Suppose we need the density of ZnSe (wurtzite) to be 4.89 g/cm³, within 0.01 g/cm³. We find the biaxial strain in the (0001) plane that achieves this by calculating with PBE in Quantum ESPRESSO 7.5 at one setting after another. Only a fixed set of settings is available for the runs, namely 0, +1, +2 and +3 %.

We begin at +1 % and obtain 5.03 g/cm³. The result so far is too high. Since stretching a crystal usually lowers its density, the next setting should lie on the side that corrects this, so we ran +3 %, which gave 4.89 g/cm³. This meets the target within the tolerance, and the search stops here. All together, two runs were made.